For BaAlGeH (P3m1), runs with PBEsol in Quantum ESPRESSO search for the pressure that brings the basal-plane phonon-limited hole mobility at 300 K to 222.0 cm²/(V s), within 10.0 cm²/(V s). For the mobility, the bands were fitted to HSE06 in VASP, and the electron–phonon couplings come from a GGA in Quantum ESPRESSO. At settings other than 0, 2, 4 and 8 GPa, no runs can be done.

With 0 GPa as the starting point, the value is 199.5 cm²/(V s). With the first run at a limit of the range and its value too low, the remaining choices all lie on one side. The run at 2 GPa yields 227.6 cm²/(V s). This falls within the tolerance, so the search for 222.0 cm²/(V s) ends with two runs.